**Finding the biaxial strain in the (0001) plane that gives ZrHfTiTe6 (P3m1) the wanted strain normal to the plane**

Using GPAW 26.7.0 with PBE+D3(BJ), I searched for the biaxial strain in the (0001) plane at which the strain normal to the plane of ZrHfTiTe6 (P3m1) comes to 0.831 %, within 0.080 %. Calculations were possible at -1.5, -0.75, +0.75 and +1.5 %, and at no other settings.

Starting at +1.5 % gives −0.745 %. The value so far is too low. Since a crystal that is stretched in a plane usually gets thinner across it, the next run goes to +0.75 %, which gives −0.374 %.

The last two runs, joined by a straight line, hit the target at roughly −1.69 %. −1.5 % is the nearest setting I can use, and it gives 0.851 %. Close enough to the target of 0.831 %. Done after three runs.